For TaCu3S4 (P-43m), we look for the share of S replaced by Se that brings the band gap to 1.92 eV, within 0.02 eV. The runs are done with rSCAN in GPAW. The structures used here come from an earlier relaxation with PBE. Runs can only be done at 0, 25, 50, 75 and 100 %. Nothing in between is available.

The first run, at 100 %, gives 1.75 eV. Run 1 was at an end of the available range. The value was too low. The search continues on the one remaining side. Setting 50 % gives 1.85 eV. A straight line through the two latest runs crosses the target at about 15 %. The run at 25 %, nearest to this, gives 1.96 eV. Neither 25 % nor 50 %, adjacent among the available settings, gives a result within the tolerance, although their results enclose 1.92 eV. The closer of the two is 25 % with 1.96 eV. A linear estimate places the crossing at about 34 %.